There are 10 crystals that contain sulfur to choose from. We want a mean nearest-neighbour distance of 2.37 Å, with a tolerance of 0.05 Å. The unnamed code computes one candidate at a time with rVV10.

For every candidate, the mean atomic mass is already known. It is listed below.

| candidate | mean atomic mass (u) |
|---|---|
| TiMoTe2S2 (P3m1) | 77.2 |
| H2C4SN (P2_1/c) | 12.0 |
| TiMoTeSeS2 (P3m1) | 69.1 |
| H8C9S (P2_1/c) | 8.2 |
| TaWS4 (R3m) | 82.2 |
| ZrSi3S8 (C2/m) | 36.0 |
| As4SeS (P-3m1) | 68.5 |
| SiS2 (CdI2 type) | 30.7 |
| WS2 (P6_3mc) | 82.7 |
| H2C5S2BrN2 (P2_1/c) | 19.5 |

Earlier results for crystals that contain sulfur show a pattern. Those with a higher mean atomic mass mostly have a larger mean nearest-neighbour distance. This guides the choice. The search begins with TiMoTe2S2. It gives 2.57 Å. The value is too high. We choose TiMoTeSeS2, whose mean atomic mass is lower, at 69.1 u. It returns 2.53 Å. Draw a straight line through the last two points. It meets the target near a mean atomic mass of 36.7 u. ZrSi3S8 is closest, at 36.0 u, and yields 2.38 Å. This crystal meets the target of 2.37 Å. The search stops here.